## The uniaxial stress of HfAl3 (I4/mmm) as a function of strain along [001] under uniaxial stress

At what strain along [001] under uniaxial stress does the uniaxial stress of HfAl3 (I4/mmm) reach 2.8 GPa within 0.3 GPa? Runs with PET-OMat-S in UPET settle this. Calculations are available only at -2, -1, +1 and +2 %, so the answer must be chosen from these settings.

At -1 %, the starting point, the result is -1.6 GPa.

Because more stretching needs more tensile stress, a value that is too low calls for a move to +2 %. That setting gives 2.9 GPa. The result is within the tolerance, which ends the search after two runs.